# Setting the in-plane stress of ZnAu (CsCl type) by biaxial strain in the (001) plane

The target is an in-plane stress of −1.008 GPa for ZnAu (CsCl type), within 0.100 GPa. I varied the biaxial strain in the (001) plane and calculated each setting with AM05 in SIESTA 5.4.2. I can only run it at -2, -1, +1 and +2 %.

Starting at +2 %, I got 1.238 GPa. Right now the value is too high. Since more stretching needs more tensile stress, I moved to −1 %. The value there is −0.425 GPa. A linear estimate through the last two runs points to about −2.1 %. −2 % is the nearest setting available, and it gives −0.971 GPa. That result meets the target within the tolerance. No further runs are needed.